Goal: a band gap of 1.96 eV, within 0.05 eV, among 8 crystals of space group P-4m2. One candidate per run, calculated with HSEsol in VASP. Before these calculations, each structure was relaxed with PBE+D3(BJ).

The following table gives the mean atomic mass of every candidate, known in advance.

```
candidate  mean atomic mass (u)
CdHgI4                    136.8
TiSiS4                     34.0
CdHgBr4                   105.4
Al2CO                      20.5
CdCl2                      61.1
SiGeS4                     38.2
SiPbS4                     60.6
SiSnS4                     45.8
```

Within crystals of space group P-4m2, candidates with a higher mean atomic mass have mostly shown a larger band gap in earlier results, which directs the selection. Run 1: CdHgBr4, giving 2.72 eV. To lower the result, CdCl2 is tried, with a lower mean atomic mass of 61.1 u. It gives 4.20 eV. Against the rule of thumb, CdCl2 moved the result away from the target. Mean atomic mass alone does not decide, and the search goes on. Since the value is too high, the next candidate is Al2CO, whose mean atomic mass is lower (20.5 u). Result: 1.93 eV. This crystal is the match, found after three runs.